Finding the biaxial strain in the (0001) plane at which CoRh (WC type) reaches a given Fermi velocity

I looked for the biaxial strain in the (0001) plane at which the Fermi velocity of CoRh (WC type) comes to 3.29 ×10⁵ m/s, within 0.01 ×10⁵ m/s, using PBEsol in VASP. Settings other than 0, +1, +2 and +3 % cannot be run.

Starting at +3 % gives 3.23 ×10⁵ m/s. With the first run at the limit of the range giving a value that was too low, every remaining setting lies on one side of it. Next in line was +1 %, which gave 3.34 ×10⁵ m/s. The linear estimate from the last two runs is about +1.9 %. The closest setting available is +2 %, giving 3.29 ×10⁵ m/s. That is within the tolerance of the target, so the search ends here.